The aim is a crystal with a longitudinal speed of sound of 6.118 km/s, within 0.100 km/s, chosen from 12 crystals of four elements. Candidates are calculated one by one with PBEsol+U in the unnamed plane-wave code.

What I have to start with is the mean atomic mass of each candidate, listed below.

```
candidate,structure,mean atomic mass (u)
Mg3Zn2CdO6,P31m,34
KLaZr2O6,P4/mmm,46
BaSrHf2O6,Cmmm,68
Ba2ZrSnO6,P4/mmm,58
BaCaZr2O6,Fm-3m,46
BaCaHf2O6,Fm-3m,63
KLaSn2O6,P4/mmm,51
HfTiPb2O6,P4mm,74
Ba2ZrHfO6,P4/mmm,64
Mg3Zn2CdSe6,P31m,66
AlGaCu2Te4,I-4,92
Ba2ZrTiO6,P4/mmm,51
```

Earlier results for crystals of four elements show that those with a higher mean atomic mass mostly have a lower longitudinal speed of sound. I use this to guide my choice. To begin, I calculate Ba2ZrTiO6 and obtain a longitudinal speed of sound of 7.053 km/s. Too high, then. I move to BaCaHf2O6, whose mean atomic mass is higher at 63 u, and get 6.398 km/s. A linear estimate from the last two runs gives a mean atomic mass of about 68 u. The closest candidate still available is BaSrHf2O6, at 68 u, and it comes out at 6.066 km/s. That meets the target 6.118 km/s within the tolerance, so the search ends with this crystal.